Finding the strain along [010] under uniaxial stress that gives Li8SiGeO8 (Amm2) a target minimum direct gap

At which strain along [010] under uniaxial stress does the minimum direct gap of Li8SiGeO8 (Amm2) reach 4.369 eV, within 0.006 eV? I answer this with PBEsol calculations in GPAW. The crystal structures had been relaxed with PBE before these calculations. I could only run the calculations at -0.5, 0, +0.5 and +1 %.

The first run, at 0 %, gives 4.382 eV. The result lies above the target, but the direction is not yet clear from one run, so I try +1 %. That gives 4.320 eV. I next take +0.5 %, between 0 % and +1 %, since the target lies between their results. This gives 4.351 eV. The search ends without a match. The target, 4.369 eV, falls between the results for the neighbouring settings 0 % and +0.5 %, and neither result is within the tolerance. My best run is 0 %, with 4.382 eV. A linear estimate between the two gives about +0.21 %.